Search over share of Ge replaced by Sn for SiGe3O8 (C2/m). Target volume per atom: 9.62 Å³ ± 0.10 Å³. Method PBEsol, program unnamed. The available settings are 0, 33.3, 66.7 and 100 %, and no others can be run.

At 0 % the result is 9.01 Å³. Starting at an end of the range gave a value that was too low. That leaves settings on one side only. The next run uses 33.3 % and gives 9.65 Å³. Close enough to the target of 9.62 Å³. Search finished.